Calculations with PBEsol in the unnamed code were used to find the share of Si replaced by Sn at which the lattice parameter c of SiC (wurtzite) came to 5.025 Å, to within 0.040 Å. Runs were available for 0, 33.3, 50, 83.3 and 100 %, and only for these.

A first run was made at 50 %. It gave 5.414 Å. Too high so far. The direction could not be told from one run, so a run at 33.3 % was added, which gave 5.279 Å.

The straight line through the last two points crossed the target at about 2 %. At 0 %, the nearest setting, the result was 5.048 Å. This lay close enough to 5.025 Å, and the search was ended after three runs.

The following table records every run in the order it was made.

\begin{tabular}{lr}
\hline
share replaced (\%) & c (Å) \\
\hline
50 & 5.414 \\
33.3 & 5.279 \\
0 & 5.048 \\
\hline
\end{tabular}